Using Quantum ESPRESSO 7.5 at the PBEsol level, we searched for the biaxial strain in the (11-20) plane giving ScZnInO4 (R3m) a minimum direct gap of 1.763 eV, within 0.009 eV. The settings open to us are limited to 0, +0.75, +1.5 and +2.25 %.

The first run, at 0 %, gives 1.824 eV. Starting from an extreme setting gave a value above the target. That leaves only the settings on one side, and +1.5 % comes next, at 1.706 eV. A straight line through the last two runs reaches the target at about +0.78 %. The nearest available setting is +0.75 %, which gives 1.765 eV. This is close enough to 1.763 eV, and the search ends after three runs.

For reference, the table below gives every run in the order it was made.

```
strain (%)  minimum direct gap (eV)
0                             1.824
1.5                           1.706
0.75                          1.765
```